Calculations with PBE+D3(BJ) in VASP are used to find the biaxial strain in the (0001) plane that gives ReMoTeS3 (P3m1) a density of 7.632 g/cm³, with a tolerance of 0.008 g/cm³. Runs are available at -1.5, -1, -0.5 and 0 % and at no intermediate or further settings.

The run at 0 % is the first and gives 7.582 g/cm³.

It is known that stretching a crystal usually lowers its density. With the current value too low, this points to -0.5 % as the next setting. The run gave 7.637 g/cm³.

This is within the tolerance, so the search ends after two runs.

An interpolation between the runs gives about -0.455 % for exactly 7.632 g/cm³.